The question here is which of 13 crystals that contain aluminium has a formation energy of −2.9286 eV/atom, to within 0.0900 eV/atom. I calculated the formation energy of the candidates one after another with PBE, using VASP. From earlier calculations, I compiled the volume per atom of all candidates, as listed below.

| candidate | structure | volume per atom (Å³) |
|---|---|---|
| BaZrAl2O6 | Imm2 | 11.3 |
| Ti2AlGa | Cmmm | 16.0 |
| YAl4GaN6 | P3m1 | 12.0 |
| Al3GaAs2N2 | Fmm2 | 16.3 |
| Al3BiO6 | R3 | 10.3 |
| Al3Cu | Cu3Au type | 15.2 |
| HoAl9Ni | P6_3/mmc | 17.5 |
| CaAl9Ni | P6_3/mmc | 17.9 |
| LuAlSn | Imma | 22.7 |
| VAlAg4O6 | F222 | 12.4 |
| Al2Ga3SbAs3P | Cm | 24.3 |
| Al4CoNi2Pt | P4mm | 12.7 |
| Al5As2P2N | R3m | 19.7 |

Earlier results for crystals that contain aluminium show that those with a larger volume per atom mostly have a higher formation energy. I used this trend to guide the choice of candidates. My first calculation was for Al2Ga3SbAs3P, giving −0.3396 eV/atom. Since the result is above the target, the next candidate was BaZrAl2O6, with a smaller volume per atom of 11.3 Å³. This gave −2.9113 eV/atom. This matches the target of −2.9286 eV/atom within the tolerance, so the search ended here after two runs.